This search looks for the uniaxial strain along z at which ZnSe (zinc blende) has a volume per atom of 21.80 Å³, within 0.04 Å³. Each run uses LDA in the unnamed plane-wave code. Runs are available only at -2.5, -2, -1.5, -1, 0, +0.5, +1, +1.5, +2 and +3 %.

At 0 %, the first run gives 21.57 Å³. The last result was too low. The next setting was chosen on the side indicated by a known effect. That effect is that stretching a crystal usually gives it more volume. With +0.5 %, the value is 21.68 Å³. A straight line through the last two results meets the target near +1.05 %. The run at +1 % gives 21.79 Å³. This is within the tolerance of the target, so the search stops.